I want to find, among 11 crystals of space group F-43m, one with a band gap of 6.4 eV, within 0.2 eV. I compute the candidates one after another with PBE0@PBE in GPAW. The geometries had been relaxed with PBE before I ran these calculations.

The candidates and their known mean atomic masses:

```
candidate   mean atomic mass (u)
BaHfMoO6                      56
GaAlAs2                       62
CsLiWO4                       55
SrHfMoO6                      51
RbClO4                        31
KAgSnF6                       42
BaCaYBiO6                     57
CsKAgSbCl6                    61
Y4MgZnSe8                     77
KAgSiF6                       32
KSrHfBiO6                     61
```

Guide for the search: among crystals of space group F-43m, earlier results show that a higher mean atomic mass mostly comes with a smaller band gap. My first calculation is for BaHfMoO6. It gives 3.8 eV. The value is below the target. I move to KAgSiF6, whose mean atomic mass is lower (32 u), and obtain 6.3 eV. The target of 6.4 eV is met by KAgSiF6, with 6.3 eV. This concludes the search after two runs.